Finding the strain along [111] under uniaxial stress at which MnNi3 (Cu3Au type) reaches a target density

I search for the strain along [111] under uniaxial stress that brings the density of MnNi3 (Cu3Au type) to 8.511 g/cm³ ± 0.008 g/cm³, calculating with MEAM in LAMMPS. I can run calculations only at the following settings: -2, -1, 0, +1 and +2 %.

I start at 0 % and obtain 8.495 g/cm³. Result so far: too low. It is known that stretching a crystal usually lowers its density, which points to -2 %. That run gives 8.567 g/cm³. With the target between the values at -2 % and 0 %, I choose -1 % next. The result is 8.533 g/cm³. I found no setting that works. The target of 8.511 g/cm³ lies between the results for -1 % and 0 %, which are neighbours in the list, yet both miss the tolerance. Closest: 0 %, with 8.495 g/cm³. Linear interpolation puts the target near -0.4 %.